## Search among crystals that contain indium for a given band gap

Which of 13 crystals that contain indium has a band gap of 0.779 eV, within 0.070 eV? Runs with r2SCAN in VASP test one candidate at a time.

The candidates and their formation energy, as known from earlier calculations, are as follows.

```
candidate          formation energy (eV/atom)
Li2InPb (Heusler)                     -0.3412
InBiO3 (Pnma)                         -1.5637
Sc6AlInN8 (C2/m)                      -1.7698
ScAlIn2N4 (P2/m)                      -0.7702
RbIn6Ni4 (P-6m2)                      -0.0726
LiInSe2 (I4/mcm)                      -0.8739
Al3Ga2InSb6 (Pm)                      -0.2353
In4Ag5Sn (Cm)                          0.0244
In3SbP2 (Imm2)                        -0.2980
ScAl4Ga2InP8 (Pm)                     -0.6620
In5AuSe8 (F-43m)                      -0.5959
InBiS2 (P2_1/m)                       -0.5426
Al2In2SbAsP2 (Pm)                     -0.3998
```

Guide for the search: in earlier results for crystals that contain indium, the band gap is mostly smaller where the formation energy is higher.

ScAlIn2N4 is calculated first. The band gap is 1.415 eV. Above the target. Next candidate: Al2In2SbAsP2, with a higher formation energy of -0.3998 eV/atom. Result: 0.812 eV. It matches 0.779 eV within the tolerance. The search ends with this crystal.